This search covers 10 crystals that contain yttrium. The target maximum zone-centre phonon frequency without LO shift is 615.01 cm⁻¹, with a tolerance of 20.00 cm⁻¹. One candidate at a time is calculated with SevenNet-l3i5, using SevenNet. Earlier calculations give the mean nearest-neighbour distance of each candidate. The table lists them.

```
candidate,structure,mean nearest-neighbour distance (Å)
YScAl2O6,R32,1.951
YSc2N3,Immm,2.276
GdY5,Amm2,3.550
Li4YVO6,C2,2.001
YGeSbS4,I-4m2,2.709
LuYAl2O6,P4/mmm,2.000
Y4PN3,Pm-3m,2.570
Ce2LuYO6,P3m1,2.303
Y6Al2C,Fm-3m,2.617
LaYCu2Sb4,P4mm,2.917
```

Earlier results for crystals that contain yttrium show a pattern. Those with a larger mean nearest-neighbour distance mostly have a lower maximum zone-centre phonon frequency without LO shift. This guides our choice among them.

The search begins with GdY5, which gives 109.39 cm⁻¹.

The value is too low. We therefore choose a crystal with a smaller mean nearest-neighbour distance. That crystal is Y4PN3, with 2.570 Å. It gives 407.25 cm⁻¹.

This result is too low. A crystal with a smaller mean nearest-neighbour distance is tried next. That is YSc2N3, with a mean nearest-neighbour distance of 2.276 Å. It gives 555.15 cm⁻¹.

This is below the target. A smaller mean nearest-neighbour distance should help. Li4YVO6 has a mean nearest-neighbour distance of 2.001 Å, and its result is 689.55 cm⁻¹.

The guiding rule and the results so far point to a mean nearest-neighbour distance between 2.001 Å and 2.276 Å. Among the untried candidates, none falls in this interval. The search therefore ends here. Of all the results, YSc2N3's value of 555.15 cm⁻¹ came closest.